Consider YRu3Si2 (P6/mmm). Calculations with r2SCAN in VASP are used to find the biaxial strain in the (10-10) plane at which its in-plane stress equals 3.23 GPa, to within 0.70 GPa. Runs are available only at -2, -1, +1 and +2 %, and no intermediate settings may be used.

We begin at -1 % and obtain -3.39 GPa.

At this stage the value is too low. It is known that more stretching needs more tensile stress, and so the setting +1 % should bring the value closer to the target. The run gives 3.22 GPa.

The result lies within the tolerance, and the search for 3.23 GPa is complete after two runs.